Finding the strain along [001] under uniaxial stress at which HfSiO4 (I4_1/amd) reaches a target maximum zone-centre phonon frequency without LO shift

This search varies the strain along [001] under uniaxial stress for HfSiO4 (I4_1/amd) until its maximum zone-centre phonon frequency without LO shift comes within 1.0 cm⁻¹ of 1027.6 cm⁻¹. Each run uses HSE06 in the unnamed code. Runs are possible only at 0, +0.5, +1 and +1.5 %.

The first try uses 0 % and yields 1030.3 cm⁻¹.
The opening run takes an extreme setting. Its value comes out too high, so only the settings on one side stay in play. Next is +0.5 %, which gives 1025.4 cm⁻¹.
0 % and +0.5 % sit next to each other in the list of settings. Their results enclose 1027.6 cm⁻¹, but each misses it by more than the tolerance. The search stops here with +0.5 % as the closest, at 1025.4 cm⁻¹. A straight line between the two points crosses the target near +0.28 %.